Using UPET with PET-OMAD-S+D3(BJ), runs at several values of the biaxial strain in the (001) plane are made until the density of Si2GeN4 (P2_1/m) is within 0.006 g/cm³ of 3.972 g/cm³. Runs are available only at the following settings: -0.8, 0, +0.8 and +1.6 %.

The first calculation is done at +1.6 % and comes out at 3.931 g/cm³.

So far the result is too low. It is known that stretching a crystal usually lowers its density, which points the search toward 0 %. That run gives 4.007 g/cm³.

From a straight line through the two latest results, the target should be reached at roughly +0.74 %. At +0.8 %, the nearest setting available, the result is 3.969 g/cm³.

That falls within the tolerance, which completes the search in three runs.